Among 10 films that contain silver, one with a work function of 3.83 eV, within 0.04 eV, is sought. Each candidate gets its own PBEsol calculation in VASP. Earlier calculations give the mean nearest-neighbour distance of every candidate:

<table>
<tr><th>candidate</th><th>crystal structure</th><th>film</th><th>mean nearest-neighbour distance (Å)</th></tr>
<tr><td>AgPt(11-20)</td><td>R-3m</td><td>5.6 Å</td><td>2.670</td></tr>
<tr><td>CoCuAg2(110)</td><td>P4mm</td><td>5.8 Å</td><td>2.504</td></tr>
<tr><td>Ta5Co9Ag6(0001)</td><td>–</td><td>10 Å, Ag at the surface</td><td>2.449</td></tr>
<tr><td>NaTl2Ag(001)</td><td>–</td><td>8 Å, Ag at the surface</td><td>2.995</td></tr>
<tr><td>AlAg(11-20)</td><td>WC type</td><td>7.3 Å</td><td>2.682</td></tr>
<tr><td>LiAg2(001)</td><td>P2/m</td><td>6.9 Å</td><td>2.805</td></tr>
<tr><td>Co3Ag2Pd(11-20)</td><td>–</td><td>8 Å, Pd at the surface</td><td>2.441</td></tr>
<tr><td>Al6Ag(11-20)</td><td>R-3</td><td>3.8 Å</td><td>2.728</td></tr>
<tr><td>CeAgSb2(100)</td><td>P4/nmm</td><td>6.5 Å</td><td>2.934</td></tr>
<tr><td>InAg3(111)</td><td>Cu3Au type</td><td>7.2 Å</td><td>2.904</td></tr>
</table>

For films that contain silver, earlier calculations found a smaller work function mostly where the mean nearest-neighbour distance is larger. The next candidate is picked on that basis.

1. The first candidate is AlAg(11-20). Its work function comes out as 4.28 eV.
2. The value lies above the target. A larger mean nearest-neighbour distance is called for, and InAg3(111), at 2.904 Å, gives 4.49 eV.
3. The result for InAg3(111) moved away from the target, against the rule of thumb, so the mean nearest-neighbour distance is not all that counts. The search goes on. Since the value is too high, NaTl2Ag(001) is tried next for its larger mean nearest-neighbour distance of 2.995 Å. It gives 3.85 eV.

Close enough to 3.83 eV, so this crystal is the one looked for.